### Which share of Ag replaced by Na gives Ag2GeS3 (Cmc2_1) the wanted band gap

This search looks for the share of Ag replaced by Na at which the band gap of Ag2GeS3 (Cmc2_1) comes to 2.28 eV, within 0.09 eV, using PBE in GPAW 26.7.0. We can run calculations only at 0, 25, 50, 75 and 100 %.

A first run at 75 % returns 1.47 eV.

The value lies below the target. A single run gives no direction, so we try 100 % next and obtain 2.24 eV. This lies within the tolerance of the target, so the search ends here.